Searching crystals that contain aluminium for a wanted formation energy

Which of 15 crystals that contain aluminium has a formation energy of -0.42 eV/atom, within 0.10 eV/atom? The formation energy was calculated with PBEsol in the unnamed code, one candidate at a time.

The table lists the volume per atom of the candidates, as obtained in earlier calculations.

| candidate | structure | volume per atom (Å³) |
|---|---|---|
| AlIn4Sb5 | R3m | 33.49 |
| AlSb | zinc blende | 29.18 |
| AlGa4InSb6 | R3 | 29.58 |
| LaAlO3 | R-3c | 10.79 |
| Al8Cu2AgAu | C222 | 15.92 |
| AlGa2Sb2As | C222_1 | 26.57 |
| Al3Cu4 | R-3m | 13.24 |
| LuAlBi2O6 | P4/mmm | 12.76 |
| AlGaHgSe2 | C2/m | 26.52 |
| Al4SeS3 | Pm | 23.48 |
| YMnAl | P4/nmm | 19.72 |
| AlMo4SiN2 | P-6m2 | 12.35 |
| Al5Ag | Pmmm | 16.27 |
| LaAl3O6 | P3m1 | 11.68 |
| Al2CoNi5 | I4/mmm | 10.92 |

Among crystals that contain aluminium, a larger volume per atom has mostly gone with a higher formation energy in earlier results, and the search uses this.

The search begins with AlGa2Sb2As, which gives -0.19 eV/atom.

Too high, so we looked for a smaller volume per atom. The choice is Al4SeS3, whose volume per atom is 23.48 Å³, and the result is -0.76 eV/atom.

Drawing a straight line through the two most recent results gives a volume per atom of roughly 25.32 Å³. Among those left, AlGaHgSe2 (26.52 Å³) is nearest, and its result is -0.44 eV/atom.

That settles it. This crystal is the one looked for, after three runs in total.